# The biaxial strain in the (0001) plane that gives ZnCdSeS (R3m) a chosen mean nearest-neighbour distance

For ZnCdSeS (R3m), the mean nearest-neighbour distance depends on biaxial strain in the (0001) plane. The aim is a value of 2.483 Å, within 0.001 Å. The calculations are done with PET-OMat-S in UPET. The settings at which a calculation may be performed are restricted to -1, -0.5, 0, +0.5 and +1 %.

At 0 %, the first run yields 2.488 Å.

So far the result was too high. It is known that stretching a crystal usually moves its atoms apart. That pointed to -0.5 % as the next setting. The run gave 2.483 Å. The search ends at -0.5 %. The value there is 2.483 Å, which meets the target.